**The minimum direct gap of crystals that contain lead and the choice of a suitable crystal**

Among 12 crystals that contain lead, one is sought whose minimum direct gap equals 2.74 eV within 0.10 eV. The candidates are calculated one after the other with PBEsol in Quantum ESPRESSO 7.5. Already known for all candidates is the mean atomic mass, listed in the table below.

```
candidate                  mean atomic mass (u)
Pb2SeS (R-3m)                               131
SrHf2PbO6 (Fm-3m)                            75
KPbBr3 (cubic perovskite)                    97
CaGe2PbO6 (P4/mmm)                           49
HgPbSeS (R3m)                               130
TiSnPb2O6 (R3m)                              68
HfPbO3 (cubic perovskite)                    87
Pb2TeO5 (C2/c)                               78
ZnHgPbS3 (P3m1)                              95
BaPb3Se2S2 (R-3m)                           123
Pb5TeS4 (I4/m)                              129
Si2PbN4 (Pm)                                 46
```

The choice is guided by earlier results for crystals that contain lead: where the mean atomic mass is higher, the minimum direct gap mostly takes a smaller value.

Starting with HgPbSeS, the calculated minimum direct gap is 0.73 eV.

Since the value is too low, a candidate with a lower mean atomic mass is chosen, namely TiSnPb2O6 (68 u). The calculation gives 2.68 eV.

This crystal therefore satisfies the condition, and the search ends after two runs.